# Which pressure gives Ga2Ge2Te5 (P-3m1) the lattice parameter c we want?

Using rVV10 in the unnamed plane-wave code, I look for the pressure at which the lattice parameter c of Ga2Ge2Te5 (P-3m1) equals 16.58 Å, within 0.03 Å. You can choose among 0, 1, 2 and 3 GPa, since these are the settings at which runs can be done.

Starting at 2 GPa, I obtain 16.37 Å. The value so far is too low. Since pressure usually shortens the lattice parameters, I know which side to search on, and I try 1 GPa next. It gives 16.60 Å. This meets the target of 16.58 Å within the tolerance, and the search stops.